Crystals of the NiAs type screened for mean nearest-neighbour distance

The task is to find, among 11 crystals of the NiAs type, one with a mean nearest-neighbour distance of 2.7856 Å, within 0.0100 Å. Candidates are calculated one by one with PET-OMat-S in UPET.

Already known for all candidates is the mean atomic mass, listed here:

| candidate | mean atomic mass (u) |
|---|---|
| TiAs | 61 |
| SiC | 20 |
| TiSb | 85 |
| RuGe | 87 |
| PtBi | 202 |
| CoIr | 126 |
| FeTe | 92 |
| GaSe | 74 |
| AlP | 29 |
| TaAs | 128 |
| TiBi | 128 |

Among crystals of the NiAs type, those with a higher mean atomic mass mostly have a larger mean nearest-neighbour distance. We use this trend to choose the next candidate. First comes TiSb. The calculated mean nearest-neighbour distance is 2.8229 Å. The result is above the target, so we pick a crystal with a lower mean atomic mass. This is GaSe, with 74 u. It yields 2.7889 Å. This crystal meets the target. No further candidates are needed.